## Finding a crystal with a chosen Debye temperature among crystals that contain cobalt

The task is to find, among 11 crystals that contain cobalt, a crystal with a Debye temperature of 578.01 K, to within 10.00 K. Each candidate is calculated separately with PET-OMat-S in UPET 0.3.1.

Before we begin, it helps to see what is known. Earlier calculations give the following volumes per atom for the candidates.

| candidate | structure | volume per atom (Å³) |
|---|---|---|
| Al2Co3Cu3 | Amm2 | 11.76 |
| CoNiB | Aem2 | 8.68 |
| TiAlCoRh | Pmmm | 13.48 |
| Co5Ag6Ir | P3m1 | 14.72 |
| Co2NiAg | Pmm2 | 12.65 |
| Co6Ag | P-3m1 | 11.91 |
| CoNi2Cu | P3m1 | 11.05 |
| Co3Cu | Cmmm | 11.09 |
| CoNi2IrSi8 | C2/m | 13.74 |
| Ti3Co4Ag | R-3m | 13.19 |
| TiAl2Co | P4/mmm | 13.88 |

We can make use of earlier results for crystals that contain cobalt. In those, the volume per atom and the Debye temperature mostly move in opposite directions, so a larger volume per atom points to a lower Debye temperature. We start the search with Ti3Co4Ag and obtain 362.72 K. The result falls short of the target. So we look for a smaller volume per atom and take CoNi2Cu, with 11.05 Å³. Its result is 433.30 K. That is too low, so next we pick a crystal with a smaller volume per atom: CoNiB, at 8.68 Å³. It gives 584.37 K. That is close enough to 578.01 K, and the search ends with this crystal.